This entry tracks the search for the biaxial strain in the (10-10) plane that brings the density of FeNiPdPt (R3m) to 12.66 g/cm³, within 0.03 g/cm³, using PET-OMat-S calculations in UPET. We only have calculations at -2, -1, 0, +1 and +2 %, so those are the settings to choose from.

We start at +1 %, which gives 12.53 g/cm³. So far the result is too low. We know that stretching a crystal usually lowers its density, so the search moves to -1 %. That run gives 12.80 g/cm³.

The last two points, joined by a straight line, hit the target at about 0.0 %. At 0 %, the nearest setting on offer, the result is 12.67 g/cm³. That counts as a match for the target, and the search ends here after three runs.